For ZnCr2S4 (spinel), the share of Cr replaced by Al giving a lattice parameter a of 10.058 Å, within 0.003 Å, was sought. The runs used PBE in the unnamed plane-wave code. Runs were available for 0, 25, 50, 75 and 100 %, and only for these.

The run at 0 % came first and yielded 10.034 Å. Next came 50 %, which gave 10.056 Å. It was chosen because the first run, made at an extreme setting, had given a value that was too low, leaving settings on one side only. Since this met the target within the tolerance, the search was complete after two runs.